Using PBEsol in VASP 6.6.1, I vary the strain along [001] under uniaxial stress until the mean nearest-neighbour distance of InAg9AuSn (P4mm) is 2.8931 Å to within 0.0009 Å. My runs have to be done at one of -2, -1, 0, +1 and +2 %.

Run 1 at 0 %: 2.8846 Å.

So far the result is too low. I know that stretching a crystal usually moves its atoms apart, so the next setting to try was +2 %. It gave 2.8930 Å. This is within tolerance, so the search ends after two runs.